Problem: determine the pressure that gives TaVMoSi6 (P2) a volume per atom of 13.668 Å³ ± 0.020 Å³. Method: PBE, as run in GPAW. Only the settings 0, 1.5, 3 and 6 GPa can be computed.

A first calculation at 0 GPa gives 13.771 Å³. So far the value is too high. It is known that pressure lowers the volume per atom. The search therefore moves to 1.5 GPa, with the result 13.661 Å³. This agrees with the target of 13.668 Å³ to within the tolerance, which ends the search after two runs. By interpolation, 13.668 Å³ itself corresponds to about 1.40 GPa.